Here there are 10 films with (010) faces, and the goal is the one whose ionisation energy comes to 5.78 eV, within 0.05 eV. Each candidate is calculated separately with PBEsol, using VASP 6.6.1. To start with, this is the band gap of each candidate from earlier calculations:

```
candidate        crystal structure                     film  band gap (eV)
AlIn2N3(010)                  Imm2                   10.2 Å           0.67
Al2BAs3(010)                     –  11 Å, As at the surface           0.51
V2SO4(010)                       –   12 Å, S at the surface           1.09
CuAgS(010)                    Cmcm                   10.1 Å           0.32
Al2In3As4N(010)                R3m                    8.1 Å           0.77
Ge2SeS(010)                     Cm                    5.8 Å           0.53
Al3GaP4(010)                    Cm                    7.7 Å           1.79
Y2ScGaN4(010)                   Cm                    6.5 Å           1.18
Ge2PNO(010)                     Cc                    6.2 Å           1.28
Zn2SeS(010)                 Pmc2_1                   20.2 Å           1.65
```

For films with (010) faces, earlier results show that the band gap and the ionisation energy mostly rise together, with a larger band gap going along with a higher ionisation energy, and that guides the search.

First up is CuAgS(010), which gives 4.86 eV. We're below the target, so we pick AlIn2N3(010), whose band gap of 0.67 eV is larger. That gives 5.16 eV. A straight line through the last two results puts the target at a band gap of about 1.39 eV. Among the candidates left, Ge2PNO(010) comes nearest with 1.28 eV, and it gives 5.66 eV. The value is too low. The next choice is therefore Zn2SeS(010), which has a larger band gap of 1.65 eV, and its result is 5.66 eV. Since that is too low, Al3GaP4(010), with a larger band gap of 1.79 eV, is next. Result: 5.80 eV. So the search stops here, since this crystal is the one we were after, found after five runs.